# Search among crystals that contain gallium for a specified transverse speed of sound

We sought, among 16 crystals that contain gallium, a crystal with a transverse speed of sound of 3.0 km/s, within 0.1 km/s. The transverse speed of sound was calculated for one candidate at a time with MACE-MPA-0 in MACE. For all candidates, the mean atomic mass is available beforehand, as listed below.

| candidate | mean atomic mass (u) |
|---|---|
| AlGaFe2Co4 (P4/mmm) | 55.52 |
| Sc3Al3Ga2N8 (Pm) | 29.21 |
| GaPO4 (I-4) | 27.45 |
| YAl2GaO6 (Cm) | 30.86 |
| Ga5Sb2AsN2 (C2) | 69.51 |
| GaIn5SbAs5 (P3m1) | 95.02 |
| GaBSbAs (R3m) | 69.30 |
| Zr2GaBiTe2 (P-4m2) | 119.39 |
| GaCd2Ni3 (P4/mmm) | 78.44 |
| Ga3InP4 (Cm) | 55.99 |
| Ga4CoIr3 (Im-3m) | 114.31 |
| LiGa3As2Se2 (P-4m2) | 65.49 |
| YGaCu2O4 (P-3m1) | 43.71 |
| Ga7InAs8 (Pm) | 75.14 |
| Ga2Cu2TeS3 (C2) | 61.29 |
| Ga3P2N (Cmc2_1) | 47.52 |

Among crystals that contain gallium, a higher mean atomic mass has in earlier results mostly gone with a lower transverse speed of sound. The selection of candidates was guided accordingly.

We began with GaBSbAs, obtaining a transverse speed of sound of 2.6 km/s.

As the result falls short of the target, we turned to Ga3P2N, whose mean atomic mass is lower (47.52 u). The calculated value is 2.9 km/s.

The calculation for Ga3P2N yields 2.9 km/s, satisfying the target. This concluded the search after two runs.